Using r2SCAN+rVV10 in VASP, we search for the pressure at which the density of SiGe8C7 (P3m1) equals 5.40 g/cm³, give or take 0.01 g/cm³. Calculations are available only at 0, 0.5, 1, 1.5 and 2 GPa, so the answer has to be one of these settings.

The first run, at 0 GPa, gives 5.28 g/cm³. The value so far is too low. Since pressure raises the density, the next setting to try is 0.5 GPa, which gives 5.32 g/cm³. A linear estimate based on the last two results gives about 1.50 GPa. The closest setting available is 1.5 GPa, and there the result is 5.40 g/cm³. This lies within the tolerance, so 5.40 g/cm³ counts as reached after three runs in total.